**Finding a target lattice parameter a for YAlNi (P-62m) by varying the share of Ni replaced by Pd**

Using r2SCAN in VASP 6.6.1, we calculate the lattice parameter a of YAlNi (P-62m) at several settings of the share of Ni replaced by Pd, looking for the one that gives 7.32 Å within 0.02 Å. Runs are available at 0, 33.3, 66.7 and 100 % and at no other settings.

Starting at 66.7 %, the calculation returns 7.24 Å. This falls short of the target. To find out which way to move, we make a second run at 100 %, which gives 7.33 Å. This is within the tolerance of the target, so the search ends here after two runs.